This search looks among 13 crystals of the CsCl type for an elastic constant C44 of 56.7 GPa within 5.0 GPa. Each candidate is calculated in turn with r2SCAN+rVV10 in VASP.

From earlier calculations, mean nearest-neighbour distance is already known for each candidate:

| candidate | mean nearest-neighbour distance (Å) |
|---|---|
| RbAu | 3.4992 |
| CdAg | 2.8816 |
| AlRu | 2.5804 |
| MgAu | 2.8198 |
| AlCo | 2.4386 |
| ZrCu | 2.8094 |
| TiRu | 2.6538 |
| FeCo | 2.4491 |
| MnRh | 2.6125 |
| AlNi | 2.4743 |
| CsAu | 3.6429 |
| AlIr | 2.5891 |
| CuPd | 2.5743 |

Guiding the choice is a rule from earlier results for crystals of the CsCl type: as mean nearest-neighbour distance rises, elastic constant C44 mostly falls.

1. For the first candidate, FeCo, the elastic constant C44 comes out at 148.0 GPa.
2. Since the result is too high, MgAu is chosen next for its larger mean nearest-neighbour distance of 2.8198 Å, and it gives 59.6 GPa.

That matches 56.7 GPa closely enough, so the search stops after two runs.